Tuning the volume per atom of Mo4Te5S3 (Pm) by share of Te replaced by Se

At which share of Te replaced by Se does the volume per atom of Mo4Te5S3 (Pm) come to 22.111 Å³, within 0.200 Å³? We answer this with calculations using LDA in SIESTA. We restrict the calculations to the settings 0, 20, 60, 80 and 100 %, since the setup admits no others.

At 60 %, the first calculation yields 20.137 Å³. The result falls short of the target. We test 100 % to learn which way the value moves and get 18.878 Å³. The value moves away from the target, so we reverse direction and run at 0 %. We obtain 22.022 Å³. This is close enough to the target of 22.111 Å³, and the protocol ends after three runs.